Searching over the pressure for a wanted mean nearest-neighbour distance in Ba2HfTiO6 (P4/mmm)

The target for Ba2HfTiO6 (P4/mmm) is a mean nearest-neighbour distance of 2.16 Å, within 0.01 Å. The setting to find is the pressure, and PBE calculations in VASP 6.6.1 are used for it. Only a fixed set of settings can be run here: 0, 2.5, 5 and 10 GPa.

The first run, at 5 GPa, gives 2.18 Å.
We are too high at the moment. Since pressure usually brings the atoms closer together, 10 GPa is the sensible next step. It comes out at 2.16 Å.
That matches 2.16 Å within the tolerance, so no more runs are needed.